The question here is which share of B replaced by Al gives BN (single layer) an ionisation energy of 5.58 eV, within 0.02 eV. I calculated it with LDA in CP2K 2026.2. The only settings available for runs are 0, 25, 50, 75 and 100 %.

Starting at 100 %, I get 5.52 eV. Since the starting setting was already an extreme one and the result was too low, I could only move in one direction. The next run, with 50 %, gives 5.63 eV. A straight line through the last two runs reaches the target at about 73 %. The nearest setting available is 75 %, which gives 5.59 eV. That is within the tolerance, so the search ends here.